Using PET-OMat-S in UPET 0.3.1, we calculate the volume per atom of 13 crystals of four elements one by one until a value of 28.366 Å³, within 0.700 Å³, is found. For all candidates, the mean atomic mass is known in advance, as given in the following table.

| candidate | mean atomic mass (u) |
|---|---|
| Ba2YNbO6 (P4/mmm) | 55 |
| Co2Pd2RuSi5 (P4mm) | 57 |
| InAuTeS (I2_12_12_1) | 118 |
| Mn6Hg2CN (P4/mmm) | 76 |
| Sr2TiVO6 (P4/mmm) | 37 |
| MnZnSeS (R3m) | 58 |
| MnAlInNi (P4mm) | 64 |
| MnCoSn2O6 (R3) | 45 |
| La2TiRuO6 (P4/mmm) | 52 |
| Ag6WSiO8 (R3) | 62 |
| Pb4TeSeS2 (C2/m) | 137 |
| Zr2VCN2 (P3m1) | 46 |
| CdHgSeS (P222_1) | 106 |

For crystals of four elements, earlier results indicate that the volume per atom is mostly larger when the mean atomic mass is higher. The search makes use of this.

The first candidate is Zr2VCN2, with a volume per atom of 11.237 Å³. Since the result is too low, the next candidate should have a higher mean atomic mass. We choose InAuTeS, with 118 u, and obtain 29.330 Å³. A linear estimate from the last two results places the target near a mean atomic mass of 114 u. The closest remaining candidate is CdHgSeS (106 u), which yields 28.418 Å³. This crystal is therefore the one that was sought, and the search ends after three runs.